**Searching among crystals of four elements for a chosen exciton binding energy**

Suppose we need a crystal with an exciton binding energy of 0.46 eV, within 0.08 eV, and we have 14 crystals of four elements to choose from. The exciton binding energy is calculated with G0W0+BSE in VASP, one candidate at a time. It is important to know that the atomic positions and cell shapes came from an earlier relaxation with r2SCAN. Before we start, it helps to look at what earlier calculations tell us. The following table gives the refractive index at 589 nm with excitons for each candidate.

```
candidate           refractive index at 589 nm, with excitons
ZrHf2TiO8 (Immm)                                        2.215
CaMgC2O6 (R-3)                                          1.676
Cd2BiSbO6 (R3)                                          2.482
Ba2ZrTiO6 (Fm-3m)                                       2.328
BaSrZr2O6 (I-42m)                                       2.192
CuBC4N4 (P-43m)                                         1.909
Ca3ZrHfO7 (I4mm)                                        1.970
Ba2HfTiO6 (Fm-3m)                                       2.283
Ba2ZrTiO6 (P4mm)                                        2.210
CaZnC2O6 (R-3)                                          1.756
Ba2HfTiO6 (P4mm)                                        2.179
Ba2TiSnO6 (Fm-3m)                                       2.207
Ba2TaAlO6 (Fm-3m)                                       2.104
BaCaZr2O6 (P4/mmm)                                      2.086
```

To choose among the candidates, we rely on earlier results for crystals of four elements. In those, a higher refractive index at 589 nm with excitons has mostly been accompanied by a smaller exciton binding energy.

1. A first calculation for Ba2HfTiO6 (Fm-3m) gives 0.61 eV.
2. To bring the value down toward the target, we pick a crystal with a higher refractive index at 589 nm with excitons, namely Ba2ZrTiO6 (Fm-3m) with 2.328. It yields 0.55 eV.
3. This is too high, so we next try a crystal with a higher refractive index at 589 nm with excitons: Cd2BiSbO6, whose refractive index at 589 nm with excitons is 2.482. It gives 0.51 eV.

Since this result falls within the tolerance, we have found the crystal that matches 0.46 eV, after three runs.